Identifying a crystal with a specified band gap among crystals that contain germanium

A search was undertaken among 9 crystals that contain germanium for a band gap of 2.8 eV, within 0.1 eV. Candidates are treated individually, with PBE+D3(BJ) in VASP. All calculations start from structures that had previously been relaxed with PBEsol. The known values of mean atomic mass for the candidates are collected in the table below.

<table>
<tr><th>candidate</th><th>mean atomic mass (u)</th></tr>
<tr><td>BeGeAs2 (R3m)</td><td>57.9</td></tr>
<tr><td>GeO2 (P3_221)</td><td>34.9</td></tr>
<tr><td>GeSnO4 (P2_1/c)</td><td>42.6</td></tr>
<tr><td>SiGeO4 (P2_1/c)</td><td>27.5</td></tr>
<tr><td>SiGe2Sn (R3m)</td><td>73.0</td></tr>
<tr><td>MgGeO3 (Cmcm)</td><td>29.0</td></tr>
<tr><td>Si3GeC2 (Imm2)</td><td>30.2</td></tr>
<tr><td>ZnCu2GeSe4 (I-4)</td><td>72.6</td></tr>
<tr><td>GeSeS (P1)</td><td>61.2</td></tr>
</table>

Earlier results for crystals that contain germanium show that those with a higher mean atomic mass mostly have a smaller band gap, and this guides the choice of candidates.

The search started from BeGeAs2, for which the calculated band gap is 0.0 eV. Since the value falls short of the target, the next candidate was chosen with a lower mean atomic mass. This is SiGeO4, at 27.5 u, and the result was 3.0 eV. From a linear estimate through the last two points, a mean atomic mass of about 29.5 u is expected to meet the target. MgGeO3, with 29.0 u, lies closest, and it gave 2.8 eV. This crystal meets the requirement, and the search is accordingly closed.